At what share of Ca replaced by Ba does the volume per atom of Ca3SbN (Pm-3m) reach 32.55 Å³, within 0.50 Å³? Calculations with MACE-MPA-0+D3(BJ) in MACE were used to find out. Calculations are available only at the following settings: 0, 33.3, 66.7, 83.3 and 100 %.

The search begins at 33.3 %, which gives 25.80 Å³. This falls short of the target, but a single run cannot tell which way to go. A second run at 83.3 % gives 30.76 Å³.

That moved toward the target without reaching it. Going further, to 100 %, gives 32.45 Å³. The search is finished: the result lies within the tolerance, reached in three runs.